The aim is to find the biaxial strain in the (001) plane that gives Co3Ir (Cmc2_1) a mean nearest-neighbour distance of 2.530 Å, to within 0.002 Å. Runs with PET-OMat-S in UPET 0.3.1 settle the question. Runs are available only at the following settings: -0.8, 0, +0.8 and +1.6 %.

The first calculation is done at 0 % and comes out at 2.517 Å. At this point the value is too low. We know that stretching a crystal usually moves its atoms apart. Following that, the next choice is +1.6 %, and the result is 2.544 Å. A straight line through the last two runs reaches the target at about +0.77 %. The nearest available setting is +0.8 %, which gives 2.531 Å. That falls within the tolerance, which completes the search in three runs.